**Biaxial strain in the (001) plane as a means of setting the c-axis lattice thermal conductivity at 300 K of Mg3BN3 (P4/mmm)**

The aim is to find the biaxial strain in the (001) plane at which Mg3BN3 (P4/mmm) has a c-axis lattice thermal conductivity at 300 K of 14.3 W/(m K), to within 0.1 W/(m K). Calculations were carried out with PET-MAD-S 1.6 in UPET. Only the following settings can be computed: -3, -2, -1 and 0 %.

The search begins at 0 %, where the result is 11.8 W/(m K). With the first run at the outermost setting and its value too low, only settings on the opposite side are left to consider. The next run, at -1 %, gives 12.9 W/(m K).

A linear estimate from the last two results places the target near -2.3 %, so the next run is made at -2 %, yielding 14.0 W/(m K). The last step went in the right direction but not far enough, so the next run is at -3 %, which gives 14.3 W/(m K). This value meets the target within the tolerance, and the search is therefore complete.